This search asks which of 9 crystals of space group I-42d that contain arsenic has an effective hole mass of 0.103 mₑ, within 0.005 mₑ. We calculate the effective hole mass with PBEsol in VASP, one candidate at a time.

Each candidate already has a band gap from earlier calculations. The table collects these values.

| candidate | band gap (eV) |
|---|---|
| MgSiAs2 | 1.061 |
| SrSiAs2 | 0.607 |
| MgGeAs2 | 0.679 |
| BeSiAs2 | 0.897 |
| CdSiAs2 | 0.580 |
| MgSnAs2 | 0.472 |
| AlInAs2 | 0.733 |
| Al2AsP | 1.361 |
| CaSiAs2 | 0.660 |

In earlier results, crystals of space group I-42d that contain arsenic whose band gap is larger mostly show an effective hole mass that is larger. The choice of candidates relies on this. MgGeAs2 comes first and gives an effective hole mass of 0.132 mₑ. That is too high, so the next candidate has a smaller band gap: CdSiAs2, at 0.580 eV. It gives 0.103 mₑ. This crystal reaches the target of 0.103 mₑ within the tolerance, and the search stops.